At which biaxial strain in the (100) plane does the density of GaPt6Pb (P4/mmm) come to 18.108 g/cm³, within 0.008 g/cm³? This is answered with calculations using PBE in VASP. At settings other than 0, +0.5, +1 and +1.5 %, no runs could be done.

The search begins at +0.5 %, and the result there is 18.166 g/cm³. Up to this point the value was too high. It is known that stretching a crystal usually lowers its density, so the search moved to +1 % and obtained 18.109 g/cm³. This meets the target within the tolerance, which ended the search.